**CaCO3 (R-3c): solving for the pressure at a wanted volume per atom**

For CaCO3 (R-3c), I searched for the pressure that gives a volume per atom of 11.50 Å³ within 0.04 Å³, using r2SCAN in VASP 6.6.1. There are no runs outside 0, 2, 4 and 6 GPa, so intermediate settings cannot be checked.

At 0 GPa the result is 12.29 Å³. The value so far is too high. Since pressure lowers the volume per atom, the next setting to try is 4 GPa, which gives 11.74 Å³. Fitting a line through the last two results puts the target near 5.7 GPa. I ran the nearest setting, 6 GPa: 11.52 Å³. That is close enough to 11.50 Å³ to be within the tolerance, so no further runs are needed.